### A target effective electron mass among crystals that contain bismuth

Using VASP 6.6.1 with PBE, we calculate the effective electron mass of 14 crystals that contain bismuth one at a time until one comes within 0.1 mₑ of 0.8 mₑ. The band gap of every candidate is already known from earlier calculations. The table below collects these values.

```
candidate	structure	band gap (eV)
LaGa2BiO6	R32	2.4
BiSbO4	I4_1/a	2.2
KSn2BiO6	Amm2	0.9
KBiTe2	R-3m	1.1
K2CuBiI6	Fm-3m	0.3
BiVO4	I4_1/amd	2.6
TaBiO4	I4_1/a	3.4
RbNaBi2O4	C2	2.1
Cs3BiSbI9	P3m1	1.8
ScBiSb2Te4Se2	Pm	0.7
RbAgBi2O4	C2	2.1
RbZr2BiO6	P4/mmm	2.0
TaBi3O7	P-1	2.5
B8Bi3SbAs4	I-4m2	0.5
```

Looking at earlier results for crystals that contain bismuth, a larger band gap usually comes with a larger effective electron mass. The search makes use of this.

First up is RbNaBi2O4, which gives 0.6 mₑ.

The value falls short, so we move to TaBi3O7, with a larger band gap of 2.5 eV, and obtain 1.4 mₑ.

A straight line through the last two results puts the target at a band gap of about 2.2 eV. Of the remaining candidates, BiSbO4 (2.2 eV) comes closest, and it gives 0.8 mₑ.

That makes it the crystal the search was after, and it ends after three runs.